Calculations with PBE+D3(BJ) in VASP 6.6.1 are used to find a suitable strain along [1-100] under uniaxial stress for Se (P3_221). The target is a minimum direct gap of 0.506 eV. The tolerance is 0.008 eV. Calculations are restricted to the settings -4.5, -3, -1.5 and 0 %.

The search starts at -3 %. The result is 0.381 eV.

This value is too low. A single run does not show which direction raises it. A second run is therefore made at 0 %. It gives 0.506 eV. The result matches the target of 0.506 eV within the tolerance. No further runs are needed.